Which of 13 crystals that contain lanthanum has a volume per atom of 13.709 Å³, within 0.400 Å³? We calculate the volume per atom for one candidate at a time with MACE-MPA-0 in MACE 0.3.16. Below, each candidate appears with its known mean atomic mass.

| candidate | mean atomic mass (u) |
|---|---|
| La3Zr3In2C2 (P-4m2) | 94.41 |
| LaTaO4 (C2/m) | 63.98 |
| La2MgO4 (I4/mmm) | 52.30 |
| LaBi3O8 (Cm) | 74.49 |
| La3BiCl4O4 (I4mm) | 69.29 |
| LaSc2GaO6 (R3) | 39.45 |
| LaFe2As2 (I4/mmm) | 80.09 |
| LaNbPb2O6 (C2/m) | 74.22 |
| LaPdSn (half-Heusler) | 121.35 |
| La3Ni2B2N3 (I4/mmm) | 59.78 |
| La2TaN3O (Immm) | 73.83 |
| LaAlSi (I4_1md) | 64.66 |
| LaAu2Sn (Heusler) | 162.89 |

For crystals that contain lanthanum, earlier results indicate that the mean atomic mass and the volume per atom mostly rise together. The search therefore picks candidates by their mean atomic mass. First, we calculate LaAlSi and obtain 22.863 Å³. Too high, so we turn to La2MgO4, whose mean atomic mass of 52.30 u is lower. It gives 13.768 Å³. With this result, the crystal matches the target, and the search finishes.